This part concerns TiGe (zinc blende). Using PBE calculations in VASP, I search for the volume per atom at which its band gap is 0.16 eV, give or take 0.01 eV. I can only run calculations at the following settings: 21.292, 23.308, 24.222, 24.856 and 24.982 Å³.

I started at 24.222 Å³, which gives 0.21 eV. The value is above the target, and with a single point I cannot tell which way to move. I tried 24.856 Å³ next and got 0.24 eV. On a linear estimate through the last two runs, the target lies at about 23.17 Å³. I used 23.308 Å³, the nearest available, and obtained 0.15 eV. This result lies within the tolerance, and I ended the search at this point.